The target is a volume per atom of 13.111 Å³ for BaSrHfTiO6 (Cm), within 0.010 Å³, and the variable to adjust is the strain along [001] under uniaxial stress. Each run was a calculation with PET-MAD-S 1.6 in UPET 0.3.1. Only a fixed set of settings was available for the calculations, namely -2, -1, 0, +1 and +2 %, so the answer has to be one of these.

The search began with a run at 0 %, giving 13.242 Å³. It is known that stretching a crystal usually gives it more volume. As the result up to this point was too high, this pointed towards -1 %, which gave 13.180 Å³.

A linear estimate from the last two runs puts the target at roughly -2.1 %, so the next run was at -2 %, the closest setting available. It gives 13.117 Å³. The result at -2 %, 13.117 Å³, meets the target of 13.111 Å³, and the search was complete after three runs.